At which pressure does the lattice parameter a of LiSb3O8 (P2_1/c) reach 5.6586 Å, within 0.0050 Å? We answer this with PET-OMat-S calculations in UPET 0.3.1. The accessible settings are restricted to 0, 3, 6 and 9 GPa.

The first run, at 0 GPa, gives 5.6957 Å.

The value is too high. Since pressure usually shortens the lattice parameters, the next setting is 6 GPa, which gives 5.6282 Å.

A linear estimate from the last two runs points to about 3.3 GPa. We run the nearest setting, 3 GPa, and obtain 5.6605 Å.

This is within tolerance, and the search ends.